For HfO2 (fluorite), the volume per atom is adjusted until the calculated band gap lies within 0.02 eV of 4.09 eV. All runs use RPBE in VASP. Runs can be performed at 10.483, 10.706, 10.929, 11.598 and 11.821 Å³, and at no other setting.

Starting at 10.706 Å³, the result is 4.04 eV.

This is too low. A single run does not show the direction of change, so a second run is made at 10.483 Å³, giving 4.09 eV.

The tolerance is met, and no further runs are needed. The search took two runs.